You vary the pressure for MgZn2O3 (P3m1) until its lattice parameter c comes to 7.73 Å within 0.01 Å. The calculations run in VASP with PBEsol. For this task, you pick your runs from 0, 4, 8, 12 and 16 GPa and from nothing else.

The search begins at 0 GPa, which gives 7.87 Å. So far the result is too high. We know that pressure usually shortens the lattice parameters. This tells us which side to search, and the next run uses 8 GPa, which gives 7.72 Å. The value is within the tolerance, and the search ends after two runs.